Sought here is the pressure that gives RbI (rock salt) a minimum direct gap of 4.62 eV within 0.01 eV. The values come from r2SCAN in VASP. Runs are possible only at 0, 0.5, 1 and 1.5 GPa.

Starting at 0.5 GPa yields 4.54 eV.
Since the value is too low and a single run cannot tell the direction, 1.5 GPa is tried next, giving 4.69 eV.
By a linear estimate, the target lies at about 1.03 GPa. Running at the nearest setting, 1 GPa, yields 4.62 eV.
The target of 4.62 eV is met within the tolerance, and the search is complete after three runs.